# Finding the right biaxial strain in the (0001) plane for a chosen density in RbLaF4 (R-3m)

At which biaxial strain in the (0001) plane does the density of RbLaF4 (R-3m) reach 4.673 g/cm³, to within 0.006 g/cm³? Calculations with LDA in VASP can answer that. The calculations can only be run at a fixed set of settings: -0.8, 0, +0.8 and +1.6 %.

At 0 %, the starting point, the result is 4.713 g/cm³.

The result so far is too high, and physics points the way: stretching a crystal usually lowers its density. Moving accordingly to +0.8 % gives 4.674 g/cm³. With that, the target of 4.673 g/cm³ is met within the tolerance after two runs.